**Target mean nearest-neighbour distance for Si2GeN4 (Pm): a search over the biaxial strain in the (100) plane**

This section describes how I searched for the biaxial strain in the (100) plane at which the mean nearest-neighbour distance of Si2GeN4 (Pm) equals 1.7633 Å within 0.0009 Å, with calculations at the MACE-MPA-0 level in MACE. Only -1.5, -0.75, 0, +0.75 and +1.5 % can be used as settings.

At 0 %, the first calculation yields 1.7552 Å.

At this point the result was too low. It is known that stretching a crystal usually moves its atoms apart, so the next run used +0.75 % and gave 1.7594 Å.

Drawing a straight line through the two most recent results puts the target at roughly +1.45 %. The nearest setting I can use is +1.5 %. It gives 1.7636 Å.

This falls within the tolerance, which ends the search after three runs.

Below, each run mentioned in the text appears in the order in which I performed it.

```
strain (%)  mean nearest-neighbour distance (Å)
0                                        1.7552
0.75                                     1.7594
1.5                                      1.7636
```